For 10 crystals of space group P-4m2 that contain arsenic, the estimated Vickers hardness is calculated with SevenNet-0 in SevenNet 0.13.0, candidate by candidate, until one reaches 2.64 GPa within 0.20 GPa. The table below collects the bulk modulus of all candidates, as obtained in earlier calculations.

```
candidate,bulk modulus (GPa)
In2SbAs,40.4
AlInAs2,53.4
Al2Ga4As3P3,72.5
Ga2AsP,68.1
Al2SbAs,56.1
B2SbAs,122.1
Ga2SbAs,45.5
B2AsP,145.1
Al2AsP,82.7
GaInAs2,47.6
```

In crystals of space group P-4m2 that contain arsenic, the estimated Vickers hardness is mostly higher when the bulk modulus is higher, as earlier results show. The search uses this trend to pick candidates.

For Al2Ga4As3P3, the first candidate, the result is 4.80 GPa. With the value too high, In2SbAs follows, with a lower bulk modulus of 40.4 GPa. It yields 1.98 GPa. A straight line through the last two results puts the target at a bulk modulus of about 47.9 GPa. Of the remaining candidates, GaInAs2 comes nearest, at 47.6 GPa, and gives 3.16 GPa. Linear estimate from the last two results: a bulk modulus of about 44.4 GPa. Nearest candidate left: Ga2SbAs, with 45.5 GPa, giving 2.72 GPa. This crystal is the one that was looked for, and the search ends after four runs.